Which share of Sb replaced by As gives GaSb (zinc blende) the density we want

The target is a density of 5.302 g/cm³ for GaSb (zinc blende), within 0.008 g/cm³. I varied the share of Sb replaced by As and calculated each setting with PBE in VASP. I can only run it at 0, 25, 50 and 75 %.

Starting at 50 %, I got 5.203 g/cm³.

The value is below the target. With a single run the direction is unclear, so I tried 75 %. That gives 5.137 g/cm³.

The result moved away from the target. The next run, at 0 % on the other side, gives 5.297 g/cm³.

So the answer is 0 %, where the result is 5.297 g/cm³. The search took three runs.